At which biaxial strain in the (100) plane does the volume per atom of RbAlPBr (Cc) come to 30.117 Å³, within 0.020 Å³? The question is addressed by calculations with vdW-DF-C09, carried out in SIESTA. Calculations are available only at 0, +0.5, +1 and +1.5 %, so the question can be answered only for these settings.

A first calculation is made at +1 % and gives 30.000 Å³. As the result is too low and stretching a crystal usually gives it more volume, the search moves to +1.5 %. That run gives 30.106 Å³. Since the target of 30.117 Å³ is met within the tolerance, the search stops here.